## Tuning the uniaxial stress of Mg10AlAs (Amm2) by strain along [010] under uniaxial stress

The question here is the strain along [010] under uniaxial stress at which the uniaxial stress of Mg10AlAs (Amm2) comes to 0.439 GPa, within 0.070 GPa. It is answered by calculations with MACE-MPA-0 in MACE. Calculations can be done at -2.4, -1.2, +1.2 and +2.4 % and at no other setting.

The first run, at -2.4 %, gives -0.882 GPa.

It is known that more stretching needs more tensile stress. With the current value too low, the search continues at +1.2 %, which yields 0.291 GPa.

The last step went the right way but not far enough, so the next run is at +2.4 %, further on. It gives 0.475 GPa.

This agrees with 0.439 GPa to within the tolerance, and the search is complete.

Between the runs, an interpolation gives about +2.17 % as the setting for exactly 0.439 GPa.